Protocol: the strain along [001] under uniaxial stress needed for a target mean nearest-neighbour distance of Si5SnC6 (Cm)

Aim: the strain along [001] under uniaxial stress that brings the mean nearest-neighbour distance of Si5SnC6 (Cm) to 1.916 Å, within 0.001 Å. Method: SevenNet-l3i5 in SevenNet. The protocol allows runs at -0.75, 0, +0.75 and +1.5 % and at no other settings.

The first run, at 0 %, gives 1.911 Å.
So far the value is too low. It is known that stretching a crystal usually moves its atoms apart. I therefore choose +0.75 % as the next setting and obtain 1.914 Å.
Drawing a straight line through the last two runs puts the target at roughly +1.25 %. I take +1.5 %, the nearest available, and get 1.917 Å.
The result lies within the tolerance. I end the search after three runs.